Using UPET and PET-OMat-S+D3(BJ), a series of runs was performed on HfNiSi (half-Heusler) to locate the pressure at which its maximum zone-centre phonon frequency without LO shift equals 332 cm⁻¹ within 2 cm⁻¹. Only the following settings can be computed: 0, 4, 8 and 16 GPa.

The search begins at 0 GPa, where the result is 318 cm⁻¹.

The value from the first run, taken at an end of the range, was too low. Since the search cannot go further in that direction, it proceeds to 8 GPa, where the value is 345 cm⁻¹.

According to a straight line through the last two values, the target should be met at roughly 4.1 GPa. The run at 4 GPa, the nearest setting available, gives 332 cm⁻¹.

As this lies within the tolerance around the target value, 332 cm⁻¹, the search stops here after three runs.